The in-plane stress of YScTa2O8 (P2) should come to 3.908 GPa, within 0.400 GPa. The biaxial strain in the (001) plane that achieves this is sought with SevenNet-l3i5 in SevenNet. The available settings are -1.6, -0.8, +0.8 and +1.6 %, and nothing in between can be run.

Run one: +0.8 %, giving 1.926 GPa. The value so far is too low. Since more stretching needs more tensile stress, the next setting is +1.6 %. It gives 3.752 GPa. That is within the tolerance of the target, so the search ends.